### Searching crystals that contain indium for a given basal-plane phonon-limited resistivity at 300 K

This search runs through 14 crystals that contain indium one by one. It stops at a basal-plane phonon-limited resistivity at 300 K of 32.8 μΩ cm, within 0.7 μΩ cm. All calculations use r2SCAN in the unnamed code.

The table lists the Drude plasma energy for each candidate. The values come from earlier calculations.

```
candidate         Drude plasma energy (eV)
In3Ni2 (P-3m1)                         5.2
InNiAuSn (P3m1)                        7.0
InAg2Au (P-6m2)                        7.2
In4NiAg (P4/mmm)                       7.0
InAg5 (R32)                            7.2
In2AuPd2 (P3m1)                        6.5
In2Cu2Au (P3m1)                        6.9
InAg2Au (P4/mmm)                       8.5
Zr3In (I4/mmm)                         3.7
BaMgIn3 (I-4m2)                        4.0
In2Ni2Au (P3m1)                        5.7
In3NiAg (P3m1)                         5.3
InAu3 (I4/mmm)                         8.3
InAg3 (I4/mmm)                         8.7
```

Earlier results cover crystals that contain indium. In these, the basal-plane phonon-limited resistivity at 300 K is mostly lower where the Drude plasma energy is higher. The search uses this as a guide. The opening candidate, In2Cu2Au, yields 7.1 μΩ cm. Too low. Zr3In, with a lower Drude plasma energy of 3.7 eV, comes next. It yields 33.1 μΩ cm. The result matches 32.8 μΩ cm. This crystal is the answer.